For AlInO3 (R32), which biaxial strain in the (10-10) plane brings the density to 6.12 g/cm³, within 0.02 g/cm³? Each trial is a MACE-MPA-0+D3(BJ) calculation in MACE 0.3.16. The available settings are -3.6, -2.4, -1.2 and 0 %. There are no runs at any other setting.

At -3.6 %, the result is 6.17 g/cm³. We know that stretching a crystal usually lowers its density. With the current value too high, that points to -1.2 %, and the run there gives 6.00 g/cm³. On a straight line through the last two results, the target sits at about -2.9 %. At -2.4 %, the nearest setting, we get 6.09 g/cm³. Between -3.6 % and -2.4 % there is no further setting, and the target of 6.12 g/cm³ lies between their results. Neither is close enough. The nearest is -2.4 % with 6.09 g/cm³, and a straight line through the two results crosses 6.12 g/cm³ at about -2.9 %.

All runs so far, in the sequence in which they were made, are collected below.

| strain (%) | density (g/cm³) |
|---|---|
| -3.6 | 6.17 |
| -1.2 | 6.00 |
| -2.4 | 6.09 |